This search goes through 16 crystals that contain zirconium until one reaches a band gap of 3.125 eV within 0.200 eV. Calculations use SCAN in VASP 6.6.1, one candidate at a time. All calculations start from structures relaxed with PBE.

Known values of the mean atomic mass for the candidates:

| candidate | mean atomic mass (u) |
|---|---|
| ZrSi2O6 (C222) | 27.04 |
| ZrNbC2 (R-3m) | 52.04 |
| ZrAlN2 (P-3m1) | 36.55 |
| ZrHfO4 (P2_1/c) | 55.62 |
| ZrSiO4 (R-3m) | 30.55 |
| ZrSiSnS6 (P3m1) | 47.82 |
| ZrO2 (P4_2/mnm) | 41.07 |
| Sr2ZrSnO6 (P4/mbm) | 48.12 |
| Sr2ZrMnO6 (P4/mmm) | 41.74 |
| KZr2BiO6 (Pmm2) | 52.65 |
| Zr2ZnInPd (Cmmm) | 93.81 |
| ZrHfN2 (P4/nmm) | 74.43 |
| ZrSiO4 (F-43m) | 30.55 |
| ZrTiGe2O8 (Immm) | 34.36 |
| Zr3N4 (I-43d) | 47.10 |
| ZrTiO4 (P2_12_12) | 33.85 |

In earlier results for crystals that contain zirconium, the band gap is mostly smaller where the mean atomic mass is higher. The search relies on this within these crystals.

We start with ZrSiO4 (R-3m). Its band gap comes out as 4.324 eV.

Since the value is too high, we choose ZrO2, whose mean atomic mass is higher at 41.07 u. The result is 4.030 eV.

A straight line through the last two results puts the target at a mean atomic mass of about 73.45 u. Of the remaining candidates, ZrHfN2 comes nearest (74.43 u) and gives 0.000 eV.

A linear estimate from the last two results points to a mean atomic mass near 48.56 u. The closest remaining candidate is Sr2ZrSnO6, at 48.12 u, with a result of 3.255 eV.

This is the crystal the search was looking for.